The question is which share of Se replaced by Te brings the formation energy of AlCuSeS (P-4) to -0.754 eV/atom, within 0.010 eV/atom. Calculations with r2SCAN in VASP answer it. Runs are possible only at 0, 25, 50, 75 and 100 %.

Starting at 75 % yields -0.697 eV/atom.

The value is too high, and one run gives no direction. So the next run is at 100 %. It gives -0.648 eV/atom.

Fitting a straight line to the last two points puts the target at about 46 %. The run at 50 %, the nearest option, gives -0.750 eV/atom.

This is within the tolerance. The search ends.